One at a time, 11 crystals that contain magnesium are calculated with r2SCAN in the unnamed code until one gives a formation energy of -2.662 eV/atom within 0.080 eV/atom.

The table below lists the volume per atom of each candidate, known from earlier calculations.

```
candidate    structure  volume per atom (Å³)
MgNb2S4           Pnnm                  18.1
Mg2Cd2TeS3         R3m                  26.2
Mg2Zn3CdO6          Cm                  12.5
MgZn4Te5           R3m                  29.6
Mg2Zn2HgSe5      I-4m2                  25.4
MgZn3P2S        P4/mmm                  18.6
LaMgBN          P4/nmm                  15.8
MgCuPb2O4       P4/mmm                  16.0
Mg5Hg2Te6Se       Imm2                  33.1
MgHf2ZnO6           R3                  11.5
MgCd2Se3          P3m1                  28.0
```

Earlier results for crystals that contain magnesium indicate that those with a larger volume per atom mostly have a higher formation energy, which is used to guide the search.

The calculation for Mg5Hg2Te6Se comes first and returns -0.854 eV/atom.

Since the value is too high, MgNb2S4 is tried next, having a smaller volume per atom of 18.1 Å³. It yields -1.469 eV/atom.

A smaller volume per atom is needed, and MgHf2ZnO6 (11.5 Å³) is calculated next, returning -3.118 eV/atom.

A straight line through the last two results puts the target at a volume per atom of about 13.3 Å³. Closest among those left is Mg2Zn3CdO6 (12.5 Å³), which gives -1.949 eV/atom.

The search concluded without a match. Based on the results obtained and the rule guiding the selection, the desired crystal should have a volume per atom between 11.5 Å³ and 12.5 Å³, yet none of the remaining untried candidates falls within this range. The closest computed value, -3.118 eV/atom, was found for MgHf2ZnO6.